A screen of crystals of space group Imma by formation energy

To find which of 12 crystals of space group Imma reached a formation energy of -0.6321 eV/atom, within 0.1000 eV/atom, candidates were calculated singly with r2SCAN in VASP.

For each candidate, the mean nearest-neighbour distance was known from previous calculations. These values are collected in the following table.

| candidate | mean nearest-neighbour distance (Å) |
|---|---|
| Sr2BiSb2P | 2.82 |
| Sr3SiO | 2.67 |
| KHg2 | 3.24 |
| K2Mg2SbAs | 3.02 |
| ZnAlInO4 | 1.97 |
| HfSnS4 | 2.55 |
| HfPbO3 | 2.18 |
| Ca3SiO | 2.51 |
| CdPb3Te4 | 3.10 |
| Mg3SiO | 2.24 |
| Sn3PbSeS3 | 2.93 |
| YAlO3 | 1.96 |

Earlier results for crystals of space group Imma showed that those with a larger mean nearest-neighbour distance mostly had a higher formation energy, and this guided the choice.

The calculation for YAlO3, the first candidate, gave -3.6796 eV/atom. Since the value was below the target, KHg2 was tried next, with a larger mean nearest-neighbour distance of 3.24 Å. The result was -0.2981 eV/atom. Joining the last two results with a straight line suggested a mean nearest-neighbour distance near 3.11 Å. CdPb3Te4, at 3.10 Å, was the nearest remaining choice and gave -0.4690 eV/atom. A linear estimate from the last two results pointed to a mean nearest-neighbour distance of roughly 2.97 Å. The closest candidate left was Sn3PbSeS3 (2.93 Å), which gave -0.4579 eV/atom. Contrary to the rule of thumb, Sn3PbSeS3 took the value further from the target. The mean nearest-neighbour distance alone did not decide the outcome, and the search continued. With the result too high, the next pick was Sr3SiO, whose mean nearest-neighbour distance was smaller at 2.67 Å. It gave -1.5001 eV/atom. A straight line through the last two results put the target at a mean nearest-neighbour distance of about 2.89 Å. Of the remaining candidates, Sr2BiSb2P came nearest, with 2.82 Å, and it gave -0.6561 eV/atom. This crystal met the target, and the search ended there.